I want the effective electron mass of Bi2S3 (single layer) to come to 0.32 mₑ, within 0.01 mₑ, and I search for the biaxial strain in its plane that achieves this with r2SCAN calculations in the unnamed code. I can only run the calculations at -2, -1, 0, +1 and +2 %, so the answer must be picked from these settings.

I begin with -2 %, which yields 0.39 mₑ. Because the first setting was already the last one available in its direction, a value that is too high leaves me with one side to search. I pick 0 % and obtain 0.27 mₑ. I fit a straight line to the last two runs and read off about -0.8 %. The run at -1 %, the nearest available setting, gives 0.32 mₑ. The result lies within the tolerance, so I am done after three runs.